Locating a crystal with a chosen formation energy among crystals of space group Cm that contain phosphorus

The question is which of 12 crystals of space group Cm that contain phosphorus has a formation energy of -0.228 eV/atom, within 0.030 eV/atom. We calculate the formation energy for one candidate at a time, with PBEsol in Quantum ESPRESSO.

We begin from values obtained in earlier calculations. The mean nearest-neighbour distance of each candidate is shown below.

\begin{tabular}{lr}
\hline
candidate & mean nearest-neighbour distance (Å) \\
\hline
AlIn4SbAs5P & 2.55 \\
Zr2Hf4P5C & 2.47 \\
Al6SbAs4P & 2.44 \\
WMoP3N & 2.05 \\
Al4As3P & 2.42 \\
B6PN5 & 1.60 \\
Al3GaP4 & 2.36 \\
Al4SbAsP2 & 2.41 \\
AlGaIn4P6 & 2.46 \\
Ga2In4As3P3 & 2.48 \\
WMoAsP3 & 2.30 \\
Ga2In4SbAs2P3 & 2.50 \\
\hline
\end{tabular}

To guide the choice, we rely on a trend seen in earlier results for crystals of space group Cm that contain phosphorus: where the mean nearest-neighbour distance is larger, the formation energy is mostly higher as well. We begin with WMoP3N. Result: -0.390 eV/atom. The result is below the target. We therefore choose a candidate with a larger mean nearest-neighbour distance, namely Al3GaP4 (2.36 Å), and obtain -0.534 eV/atom. Contrary to the rule of thumb, Al3GaP4 took us further from the target. The mean nearest-neighbour distance evidently does not decide everything, and the search goes on. We are below the target and go to a larger mean nearest-neighbour distance: the calculation for AlIn4SbAs5P, with a mean nearest-neighbour distance of 2.55 Å, yields -0.104 eV/atom. A straight line through the two latest points gives a mean nearest-neighbour distance of about 2.50 Å. The nearest candidate left is Ga2In4SbAs2P3 (2.50 Å), which gives -0.185 eV/atom. The value exceeds the target. A candidate with a smaller mean nearest-neighbour distance is AlGaIn4P6 (2.46 Å), and its result is -0.286 eV/atom. Too low. The next candidate should have a larger mean nearest-neighbour distance, so we take Ga2In4As3P3, whose mean nearest-neighbour distance is 2.48 Å. Result: -0.228 eV/atom. This value matches the target of -0.228 eV/atom, so the crystal is the one sought, and we stop here.